We want the biaxial strain in the (010) plane at which Si2N2O (Cmc2_1) has a density of 2.836 g/cm³, to within 0.010 g/cm³. The runs below use PBEsol in VASP 6.6.1. Only the settings -4.5, -3, -1.5 and 0 % can be used here, so any value in between has to be judged from these runs.

At 0 %, the result is 2.773 g/cm³.

The current value is too low, and stretching a crystal usually lowers its density. This points to -3 % as the next setting. The run gives 2.910 g/cm³.

Drawing a straight line through the last two results, the target falls at about -1.4 %. The nearest setting we can use is -1.5 %. It gives 2.839 g/cm³.

That result is close enough to the target, and the search ends.